For HfTiPb2O6 (I4/m) we seek the strain along [100] under uniaxial stress that brings its volume per atom to 13.45 Å³, allowing a tolerance of 0.02 Å³. The calculations are run with MACE-MPA-0 in MACE. It should be borne in mind that the computations are limited to -3, -1.5, 0, +1.5 and +3 %.

A first calculation at -3 % yields 13.20 Å³. Our value is too low at this stage. Since stretching a crystal usually gives it more volume, the next setting to try is -1.5 %, and it gives 13.28 Å³.

The straight line through the last pair of points crosses the target at about +1.7 %, so the next run is at +1.5 %, the nearest setting. It yields 13.44 Å³. This meets the target of 13.45 Å³ within the tolerance, and the search ends after three runs.